The aim is to find the strain along [100] under uniaxial stress at which the volume per atom of Na3LiZn2S4 (Imm2) reaches 19.601 Å³, within 0.010 Å³. This is determined by calculations with PBEsol in VASP 6.6.1. The admissible settings for a run are limited to 0, +0.8, +1.6 and +2.4 %.

The first run, at 0 %, gives 19.423 Å³.

At this stage the result was too low. It is known that stretching a crystal usually gives it more volume. Accordingly, the search moved to +1.6 %, where the calculated value was 19.598 Å³.

This satisfies the tolerance. In total the search comprised two runs.